The question here concerns Al2S3 (R-3c): for what share of Al replaced by In is its shear modulus equal to 34.50 GPa, within 2.00 GPa? I address it with PBEsol, as implemented in the unnamed plane-wave code. Calculations are available only at the following settings: 0, 25, 50, 75 and 100 %.

The run at 25 %, with which I began, gives 45.73 GPa. This is too high. Since one run does not tell me in which direction to move, I made a second run at 75 %, which gives 30.47 GPa. Because 25 % and 75 % give results on opposite sides of the target, I next ran at 50 %, which lies between them, and found 39.38 GPa. Since the results for 50 % and 75 % enclose the target of 34.50 GPa and no setting lies between these two, the search cannot go further, although neither result is within the tolerance. A linear estimate puts the target at about 64 %. The best available setting is 75 %, with 30.47 GPa.